The search covers 8 crystals that contain copper. Target: a shear modulus of 27.37 GPa, tolerance 1.00 GPa. Each candidate is calculated separately with AM05 in SIESTA 5.4.2. For each candidate, volume per atom is already available from earlier calculations:

| candidate | structure | volume per atom (Å³) |
|---|---|---|
| NbCu3Te4 | P-43m | 26.153 |
| Cu3AgBr4 | P-43m | 24.367 |
| NiCu2 | fluorite | 13.005 |
| BaCu2S2 | I4/mmm | 18.625 |
| GaCuO2 | R-3m | 11.020 |
| InCu2Sb | P-6m2 | 18.622 |
| NbCu3S4 | P-43m | 20.510 |
| NbCu3Se4 | P-43m | 22.650 |

Within crystals that contain copper, earlier results link a larger volume per atom to a lower shear modulus in most cases. The selection relies on this. Starting with NbCu3Se4, the calculated shear modulus is 22.31 GPa. To raise the value, a crystal with a smaller volume per atom is taken: BaCu2S2, at 18.625 Å³. Its result is 37.68 GPa. Joining the last two results by a straight line gives a volume per atom of roughly 21.325 Å³ for the target. The closest candidate left is NbCu3S4, with 20.510 Å³. It gives 26.88 GPa. This crystal satisfies the requirement, so no further candidates are checked. Total: three runs.